This section determines, by PBEsol calculations in VASP 6.6.1, the biaxial strain in the (001) plane that brings the density of Fe4Ni3Pt (C2/m) to 10.882 g/cm³ with a tolerance of 0.020 g/cm³. The set of permitted settings is limited to -1, 0, +1 and +2 %, and any run must use one of these.

The search begins at 0 %, where the value is 10.741 g/cm³.
The value so far is too low. Since stretching a crystal usually lowers its density, the next setting lies on the side this indicates, and -1 % gives 10.896 g/cm³.
The target is reached to within tolerance, and the search ends.
An interpolation between runs places the exact value of 10.882 g/cm³ at around -0.91 %.